# Finding the share of Ga replaced by Zn at which Ga4InSb5 (Cm) reaches a chosen lattice parameter a

Here the aim is to adjust the share of Ga replaced by Zn until the lattice parameter a of Ga4InSb5 (Cm) comes within 0.002 Å of 14.684 Å. Each run is a calculation with MACE-MPA-0 in MACE. It should be kept in mind that runs are possible at 0, 8.33, 12.5 and 25 % and at no other settings.

Our starting point is 0 %, which gives 14.726 Å.

Since the first run sat at the edge of the available settings and its value was too high, the remaining settings all lie on one side. Of these, 8.33 % is tried next and gives 14.713 Å.

A straight line through the last two results reaches the target at about 26.9 %. The nearest available setting is 25 %, which gives 14.684 Å.

The value agrees with the target of 14.684 Å within the tolerance, which concludes the search after three runs.